The band gap of crystals of three elements and a search for a chosen value

This search asks which of 9 crystals of three elements reaches a band gap of 3.14 eV, within 0.09 eV. We use rSCAN in VASP and calculate one candidate at a time.

For each candidate, the mean nearest-neighbour distance is known from previous calculations. These values are collected here.

| candidate | structure | mean nearest-neighbour distance (Å) |
|---|---|---|
| ScNbO4 | P-4m2 | 2.007 |
| Al4NiOs3 | Im-3m | 2.574 |
| B2BiAs | P-4m2 | 2.182 |
| B2SbP | P3m1 | 2.039 |
| Ti3AuC | Pm-3m | 2.253 |
| Si3Ge3N8 | R-3m | 1.887 |
| Sn3TeSe2 | P-3m1 | 3.043 |
| MoSi3C4 | P3m1 | 1.900 |
| TlSbTe2 | R-3m | 3.182 |

To choose among the candidates, we relied on a trend seen in earlier results for crystals of three elements: a larger mean nearest-neighbour distance mostly goes with a smaller band gap.

The calculation for Ti3AuC, the first candidate, gives 0.00 eV. This is too low, so we next take a crystal with a smaller mean nearest-neighbour distance: Si3Ge3N8, whose mean nearest-neighbour distance is 1.887 Å. It gives 3.15 eV. We can stop here, since Si3Ge3N8, at 3.15 eV, is close enough to 3.14 eV. The search took two runs.